Calculations with PBE+D3(BJ) in CP2K 2026.2 were made, one candidate at a time, to find which of 14 crystals that contain silicon reached a minimum direct gap of 4.796 eV, within 0.200 eV. The structures used here had previously been relaxed with PBEsol.

The table below gives the mean atomic mass of every candidate, which was known beforehand.

```
candidate         mean atomic mass (u)
Si5GeN8 (Cc)                      23.2
Hg6Si2O7 (C2/m)                   91.4
Si2Ge3SnN8 (Pm)                   36.1
SnSiO4 (I-4)                      35.1
Si2GeSn3N8 (Pm)                   42.6
Zn4SiSnO8 (I-4)                   38.3
Si3N4 (P31c)                      20.0
K2Ag2SiGeO6 (C2)                  40.9
MgSiN2 (I-42d)                    20.1
SiC3 (R3m)                        16.0
SiGeSnN4 (Cm)                     39.4
SiO2 (Cmce)                       20.0
Si3GeC2 (Cc)                      30.2
MgSiO3 (Pnma)                     20.1
```

Among crystals that contain silicon, earlier results had shown that a higher mean atomic mass was mostly accompanied by a smaller minimum direct gap. I used this to choose the next candidate. Starting with Si5GeN8, the minimum direct gap was found to be 4.322 eV. Since the result was too low, the next candidate was chosen with a lower mean atomic mass. This was Si3N4 (20.0 u), which gave 4.767 eV. This crystal met the target within the tolerance, which concluded the search after two runs.